## Single layers screened for a given ionisation energy

Among 12 single layers, one with an ionisation energy of 5.598 eV ± 0.100 eV is to be found. PBE0@PBE calculations in GPAW are made for one candidate at a time. The calculations were done on structures that had previously been relaxed with PBEsol. Values of band gap, known for each candidate from previous calculations, are summarised in the following table.

| candidate | band gap (eV) |
|---|---|
| CaHBr | 6.2 |
| YCl3 | 7.5 |
| BaIF | 6.1 |
| Ba3SO6 | 5.2 |
| PbCl2 | 4.7 |
| GeBi2Te4 | 1.9 |
| Al6Se5S | 3.4 |
| WS2 | 3.1 |
| InCl3 | 6.2 |
| WO2 | 2.8 |
| MgCl2 | 8.2 |
| SiP | 3.2 |

Among single layers, a larger band gap has mostly been found together with a higher ionisation energy in earlier results. The choice of the next candidate was guided by this.

1. For CaHBr, the first candidate, an ionisation energy of 7.745 eV is calculated.
2. The result is above the target. SiP, whose band gap is smaller (3.2 eV), is calculated next, and 6.415 eV is obtained.
3. The value lies above the target, and a candidate with a smaller band gap is taken: GeBi2Te4 (1.9 eV), which gives 5.606 eV.

The target of 5.598 eV is met within the tolerance, so this crystal is the one that was looked for.